**Target effective electron mass among crystals that contain oxygen**

Which of 12 crystals that contain oxygen has an effective electron mass of 0.484 mₑ, within 0.020 mₑ? Effective electron mass is calculated for one candidate at a time with PBEsol in the unnamed code. For each candidate, the minimum direct gap from earlier calculations is listed below.

```
candidate   structure  minimum direct gap (eV)
K2TaNbO6           Cm                     2.29
Sr2ZrSnO6        Pmm2                     3.77
LuScB2O6          R-3                     4.49
Lu2ScAlO6        C2/m                     3.85
Ca2ZrSnO6        Pmm2                     3.22
InPO4        I4_1/amd                     3.11
ZrSnPb2O6        Pmm2                     2.71
Ca2Hf2S3O3       Fmm2                     1.57
Na2BiSbO4          C2                     1.03
Zr3HfO8          R-3m                     3.70
CaCdC2O6          R-3                     4.39
BaSrHf2O6         R3m                     3.66
```

For crystals that contain oxygen, earlier results indicate that the effective electron mass is mostly larger where the minimum direct gap is larger. Candidates are selected accordingly.

The search starts with LuScB2O6, which gives 1.702 mₑ. This is too high, so a crystal with a smaller minimum direct gap is next: Na2BiSbO4, with 1.03 eV. It gives 0.385 mₑ. Linear estimate from the last two results: minimum direct gap ≈ 1.29 eV. Nearest remaining candidate: Ca2Hf2S3O3 (1.57 eV), result 0.428 mₑ. Fitting a straight line to the last two points gives a minimum direct gap of about 2.27 eV. K2TaNbO6, at 2.29 eV, is the nearest match left. It yields 0.496 mₑ. Search complete: this crystal meets 0.484 mₑ.